The aim of this numerical experiment is to find, among 13 crystals of space group P4/mmm, one whose volume per atom is 13.9 Å³ within 0.1 Å³. The volume per atom is calculated with PBE+U in VASP, one candidate at a time. Already available for every candidate is the mean atomic mass, listed in the following table.

<table>
<tr><th>candidate</th><th>mean atomic mass (u)</th></tr>
<tr><td>Ti2Ge3SnO9</td><td>38</td></tr>
<tr><td>BaLaNi2O5</td><td>53</td></tr>
<tr><td>SrEu2C18</td><td>29</td></tr>
<tr><td>Sr4MnSn3O12</td><td>48</td></tr>
<tr><td>RbEu2Ta3O10</td><td>68</td></tr>
<tr><td>RbSr2V3O10</td><td>36</td></tr>
<tr><td>RbBa2V3O10</td><td>42</td></tr>
<tr><td>K3Fe2CoF9</td><td>31</td></tr>
<tr><td>Sr4Co3ReO12</td><td>45</td></tr>
<tr><td>Eu4Ga16Co3</td><td>83</td></tr>
<tr><td>BaGdMn2O5</td><td>54</td></tr>
<tr><td>Ba4VRuO8</td><td>59</td></tr>
<tr><td>Sr2GdMn3O8</td><td>45</td></tr>
</table>

The choice of candidate follows a trend seen in earlier results for crystals of space group P4/mmm: where the mean atomic mass is higher, the volume per atom is mostly larger as well. We begin with BaLaNi2O5, and the calculation gives 13.7 Å³. Because the last result is too low, we move to BaGdMn2O5, whose mean atomic mass of 54 u is higher. The calculation yields 13.9 Å³. Since the value falls inside the tolerance, the search ends here with this crystal as the one sought.